The question here is at which biaxial strain in the (0001) plane the mean nearest-neighbour distance of Ti3SiC2 (P6_3/mmc) reaches 2.192 Å, within 0.001 Å, and calculations with PBEsol in VASP 6.6.1 are used to answer it. At our disposal are runs at the settings -1.6, -0.8, 0, +0.8 and +1.6 % and at no others, and it is within this set that the answer has to be found.

We begin at +0.8 %, where the calculation gives 2.199 Å. It is known that stretching a crystal usually moves its atoms apart. With the current value too high, this fixes the side on which the search must continue, and the run with -0.8 % returned 2.185 Å. The last two runs, joined by a straight line, suggest that the target is reached at about 0.00 %. We therefore take 0 %, the nearest setting, and obtain 2.192 Å. The value is within the tolerance, so the search stops at this point.

Taken together, the runs form the sequence set out in the following table.

\begin{tabular}{lr}
\hline
strain (\%) & mean nearest-neighbour distance (Å) \\
\hline
0.8 & 2.199 \\
-0.8 & 2.185 \\
0 & 2.192 \\
\hline
\end{tabular}